Goal: a transverse speed of sound of 1.8 km/s, with a tolerance of 0.1 km/s. Candidates: 11 crystals of three elements. Method: HSE06 in the unnamed plane-wave code, one crystal per run.

Earlier calculations give the volume per atom of each candidate:

| candidate | structure | volume per atom (Å³) |
|---|---|---|
| CuScO2 | R-3m | 12.783 |
| Ti2TaSi2 | P4/mbm | 15.085 |
| NiPt2Sn | P4/mmm | 15.042 |
| ScAgS2 | P3m1 | 21.013 |
| NbMoSi4 | P4/mmm | 13.857 |
| Rh2WMo | P4/mmm | 14.350 |
| Al4GaCo5 | P4/mmm | 11.159 |
| Ta2Al3Rh | P6_3/mmc | 15.163 |
| V3WSi2 | Fmm2 | 13.318 |
| CaHgO2 | R-3m | 17.467 |
| VMoGe4 | Cmme | 14.564 |

Among crystals of three elements, those with a larger volume per atom mostly have a lower transverse speed of sound, according to earlier results. The choice follows that.

First up: Ta2Al3Rh. Result: 3.4 km/s.

The last result is above the target, so the search moves to a larger volume per atom. CaHgO2, with 17.467 Å³, gives 1.8 km/s.

With this result, the crystal sought is identified.